This section searches 10 crystals of two elements for a band gap of 3.007 eV within 0.200 eV, calculating one candidate at a time with r2SCANh in VASP. The structures used here are those obtained earlier by relaxation with PBEsol. The mean atomic mass of each candidate is already known and is listed in the following table.

| candidate | mean atomic mass (u) |
|---|---|
| MgO (rock salt) | 20.2 |
| Li3Bi (Fm-3m) | 57.4 |
| ZnO (zinc blende) | 40.7 |
| SiGe3 (Pmn2_1) | 61.5 |
| TiO2 (P3_221) | 26.6 |
| SnO2 (P3_221) | 50.2 |
| SiO2 (P4_2/mnm) | 20.0 |
| CaF2 (fluorite) | 26.0 |
| HfO2 (P3_221) | 70.2 |
| Cu2O (Pn-3m) | 47.7 |

In earlier results for crystals of two elements, the mean atomic mass and the band gap mostly move in opposite directions, a higher mean atomic mass corresponding to a smaller band gap. This trend directs the search.

For CaF2, the first candidate, the calculation gives 9.081 eV. The result exceeds the target. The next candidate is therefore SiGe3, whose mean atomic mass is higher at 61.5 u. Its result is 0.833 eV. By a linear estimate, the target corresponds to a mean atomic mass of about 52.1 u. The candidate nearest to this, SnO2 at 50.2 u, yields 3.099 eV. This is the crystal that was looked for, and the search stops here.